This part of the report searches for the strain along a shortest lattice vector under uniaxial stress that gives GeSnSe2S2 (single layer) an electron affinity of 5.67 eV, within 0.01 eV, based on calculations with r2SCAN in VASP 6.6.1. Only the settings -2, -1, 0, +1 and +2 % were available for the runs.

At 0 %, the first calculation gives 5.61 eV. As the value so far is too low and one run gives no direction, a second calculation at -2 % was carried out, with the result 5.45 eV. According to a straight line through the last two points, the target lies at about +0.7 %. The nearest setting that can be used is +1 %, which gives 5.67 eV. This is close enough to the target of 5.67 eV, so the search ended after three runs.